Selecting a crystal with a prescribed effective electron mass from crystals of space group Imm2

Which of 9 crystals of space group Imm2 has an effective electron mass of 0.36 mₑ, within 0.02 mₑ? The effective electron mass is calculated with PBEsol in ABINIT for one candidate at a time. The band gap of the candidates, as obtained in earlier calculations, is summarised in the following table.

| candidate | band gap (eV) |
|---|---|
| Si4SnC5 | 0.8 |
| Al2InP2N | 0.8 |
| LaLuAl2O6 | 4.4 |
| SiSnC2O8 | 2.2 |
| HfSiGeSnO8 | 2.3 |
| BaSrHf2O6 | 3.9 |
| Al3In2As5 | 0.7 |
| SiGe2SnO8 | 1.8 |
| HfSi2GeO8 | 2.7 |

For crystals of space group Imm2, earlier results indicate that the band gap and the effective electron mass mostly rise together: a larger band gap tends to accompany a larger effective electron mass. The choice of candidates follows this.

1. First, Al2InP2N is calculated, giving an effective electron mass of 0.16 mₑ.
2. This result is too low, so the next candidate has a larger band gap: SiGe2SnO8, with 1.8 eV. It gives 0.26 mₑ.
3. A linear estimate from the last two results puts the target near a band gap of 2.8 eV. The nearest remaining candidate is HfSi2GeO8 (2.7 eV), which yields 0.37 mₑ.

With this result the search for a crystal matching 0.36 mₑ is complete.